Finding the biaxial strain in the (001) plane that gives Si9Ge (I-4) a target volume per atom

For Si9Ge (I-4), we seek the biaxial strain in the (001) plane at which the volume per atom equals 20.543 Å³ within 0.030 Å³, using MACE-MPA-0 calculations in MACE. For reference, the available settings are -2.4, -1.6, -0.8 and 0 %, and no others.

At -1.6 %, the first calculation yields 20.372 Å³. It is known that stretching a crystal usually gives it more volume. With the current value too low, the next setting to try is 0 %, which yields 20.705 Å³. The last two points define a straight line that meets the target at about -0.78 %. At -0.8 %, the closest available setting, the value is 20.541 Å³. The value is now close enough to 20.543 Å³, and the search ends after three runs.

Each run mentioned above is listed here, from first to last.

```
strain (%)  volume per atom (Å³)
-1.6                      20.372
0                         20.705
-0.8                      20.541
```